We search for the pressure at which the lattice parameter c of LaTaTe (P4/nmm) reaches 10.6601 Å within 0.0400 Å, using PBE calculations in VASP 6.6.1. The available settings are limited to 0, 2, 4 and 8 GPa.

At 4 GPa, the first calculation yields 10.5579 Å. We know that pressure usually shortens the lattice parameters. As the present value is too low, the search continues with 2 GPa and obtains 10.7571 Å. No setting meets the tolerance. The target of 10.6601 Å lies between the results for 2 GPa and 4 GPa, which are neighbouring settings, but neither result falls within the tolerance. The closer of the two is 2 GPa, with 10.7571 Å. A linear interpolation between the two results reaches the target at about 3.0 GPa.